We ask at which pressure the density of W2Se3O3 (Cmm2) reaches 5.7 g/cm³, within 0.1 g/cm³. PBE+D3(BJ) calculations in the unnamed plane-wave code answer this. Calculations are available only at 0, 0.5, 1 and 2 GPa.

A first run at 0 GPa yields 5.3 g/cm³. The value so far is too low. Since pressure raises the density, the next run uses 0.5 GPa. It gives 5.5 g/cm³. A linear estimate from the last two runs gives about 1.00 GPa. We run at 1 GPa, the closest setting, and obtain 5.7 g/cm³. The result lies within the tolerance. The search ends after three runs.